We ask at which biaxial strain in the (111) plane the maximum zone-centre phonon frequency without LO shift of CsPbBr3 (cubic perovskite) reaches 99.45 cm⁻¹, within 0.70 cm⁻¹, and answer this with calculations using PBEsol in VASP. Only the settings -1.5, 0, +1.5 and +3 % enter the calculations, so the answer must come from among them.

At +3 %, the first calculation yields 94.44 cm⁻¹. Because the opening run already sits at the end of the range and falls short of the target, the search can only continue in one direction. The next run uses 0 % and yields 102.96 cm⁻¹.

A linear estimate places the target at about +1.2 %. Taking the nearest available setting, +1.5 %, we obtain 99.10 cm⁻¹. This is within the tolerance of the target value, so the search ends.